Screening crystals that contain aluminium by band gap

To find which of 12 crystals that contain aluminium reaches a band gap of 1.769 eV (within 0.200 eV), I ran PBE0@PBE in GPAW on one candidate after another. For the structures I used PBE relaxations done in advance, with a different method from the one used here. The table below gives the known mean atomic mass of each candidate.

```
candidate,structure,mean atomic mass (u)
Al3As2P,Imm2,44
Al2Ga2InAs5,Cm,68
AlBi3O6,R3,75
TaAlO4,Pbcn,45
LaAlO3,cubic perovskite,43
Al2GaInP4,Pm,45
AlGaF6,R-3,26
AlGa4In3N8,R-3m,48
Ba2TaAlO6,P4/mmm,58
AlGaAg2Se4,I-4,79
YAl2InO6,Imm2,35
AlGa2As3,P3m1,65
```

Among crystals that contain aluminium, a higher mean atomic mass has mostly gone with a smaller band gap in earlier results. I relied on that when picking candidates.

The first candidate is AlGa4In3N8, and its band gap comes out as 2.080 eV.

This is too high, so a crystal with a higher mean atomic mass is next: Ba2TaAlO6, with 58 u. It gives 3.525 eV.

That result for Ba2TaAlO6 goes against the trend, so the mean atomic mass alone doesn't decide it. I continued from this point. Since the value is too high, the next choice is Al2Ga2InAs5, whose mean atomic mass is higher at 68 u. The result is 1.807 eV.

This is the one, and the search ends here.